The task was to find the share of Cl replaced by Br at which the electron affinity of InCl (single layer) reached 2.70 eV, within 0.01 eV. This was answered with calculations using PBEsol in VASP 6.6.1. Only the settings 0, 25, 75 and 100 % were accessible to the calculations.

Starting at 25 %, the calculation returned 2.59 eV.

This came out too low, but one run alone did not show the direction, so a second run followed at 75 %, giving 2.66 eV.

The last step went the right way but not far enough, so the next run was made further on, at 100 %. It gave 2.72 eV.

No setting met the requirement. The neighbouring settings 75 % and 100 % gave results on either side of 2.70 eV, and both were outside the tolerance. 100 % came closest, at 2.72 eV, and linear interpolation placed the target at roughly 92 %.